Can one of 10 crystals of space group Cm reach a bulk modulus of 44.5 GPa? A match within 6.0 GPa counts. We test candidates one after another with SevenNet-0, run in SevenNet.

The mean nearest-neighbour distance of every candidate is already known from earlier calculations. Here they are.

| candidate | mean nearest-neighbour distance (Å) |
|---|---|
| Be4SiGe3As4P4 | 2.24 |
| YSc4Al2N7 | 2.12 |
| Zn5Cd3Se3S5 | 2.43 |
| TaV2MoO8 | 1.93 |
| AlGa3Bi2As2 | 2.55 |
| Si7Ge3 | 2.38 |
| In6Sb2AsP3 | 2.63 |
| TiTaNbAl9 | 2.70 |
| Zn2Ga2CdGeO8 | 1.97 |
| FeNi3B4 | 1.94 |

Earlier results give a useful hint, at least for crystals of space group Cm. The mean nearest-neighbour distances and bulk moduli mostly move in opposite directions. So a candidate with a larger mean nearest-neighbour distance likely has a lower bulk modulus.

The first candidate is Zn2Ga2CdGeO8. Its bulk modulus comes out at 147.7 GPa. The result is above the target. We turn to a crystal with a larger mean nearest-neighbour distance: Zn5Cd3Se3S5, at 2.43 Å. Its result is 56.9 GPa. Draw a straight line through the last two points. It reaches the target at a mean nearest-neighbour distance of roughly 2.49 Å. AlGa3Bi2As2, at 2.55 Å, is the closest match left. It gives 42.0 GPa. This crystal is the one that was sought, and the search stops.